The question is which pressure brings the Young's modulus of BeSe (zinc blende) to 153.2 GPa, within 2.0 GPa. Each run uses LDA in VASP. Runs can be made at 0, 4, 8 and 12 GPa and at no other settings.

Run one: 0 GPa, with 137.6 GPa. The first run sat at the edge of the settings and fell short. Only one side is left to try. 8 GPa comes next and yields 156.5 GPa. The results at 0 GPa and 8 GPa bracket the target. At 4 GPa, between them, the result is 148.1 GPa. No available setting hits 153.2 GPa. The results for the neighbours 4 GPa and 8 GPa bracket it without either falling within tolerance. The best is 8 GPa at 156.5 GPa. Linear interpolation estimates about 6.4 GPa.

Run log, in the order the calculations were made:

| pressure (GPa) | Young's modulus (GPa) |
|---|---|
| 0 | 137.6 |
| 8 | 156.5 |
| 4 | 148.1 |